Here we search for the thickness of a film with (11-20) faces that gives Ga2In2SbAs3 (R3m) an ionisation energy of 4.882 eV, to within 0.010 eV. The calculations are done with PBEsol, using Quantum ESPRESSO. The settings available to us are limited to 4.2, 6.4, 8.5 and 10.6 Å, so the search has to stay within these values.

To start, we run the calculation at 8.5 Å. It gives 4.855 eV. This is too low. From one run alone we cannot tell which way to move, so a second run is made at 10.6 Å. It gives 4.799 eV. The value got worse, which means we went in the wrong direction. We next run at 6.4 Å, on the opposite side, and get 4.880 eV. This is within the tolerance, so we stop. In total the search needed three runs.